Tuning the band gap of Ge6SnTe6Se (Cm) by strain along [100] under uniaxial stress

For Ge6SnTe6Se (Cm), we want the strain along [100] under uniaxial stress at which its band gap equals 0.32 eV within 0.01 eV. Runs with PBE in GPAW settle this. Only the settings 0, +1.5, +3 and +4.5 % were available for the calculations.

We start at +1.5 %, which gives 0.43 eV. The value is above the target. With only one run we cannot tell which direction helps, so we try +4.5 % as well, which gives 0.32 eV. With this result inside the tolerance, we can stop the search.